## Search over biaxial strain in the (001) plane for a given volume per atom of Si2GeSn (Pmm2)

This section determines, by PET-MAD-S 1.6 calculations in UPET, the biaxial strain in the (001) plane that brings the volume per atom of Si2GeSn (Pmm2) to 24.882 Å³ with a tolerance of 0.040 Å³. Runs may be carried out at 0, +1, +2 and +3 %, and at no other settings.

A first calculation at +1 % returns 24.384 Å³. It is known that stretching a crystal usually gives it more volume. With the present value too low, the search therefore moves to +2 %, which returns 24.636 Å³. The last two points, joined by a straight line, meet the target at around +3.0 %. Taking the nearest available setting, +3 %, the result is 24.889 Å³. That lies within tolerance of the target of 24.882 Å³, and the search stops after three runs.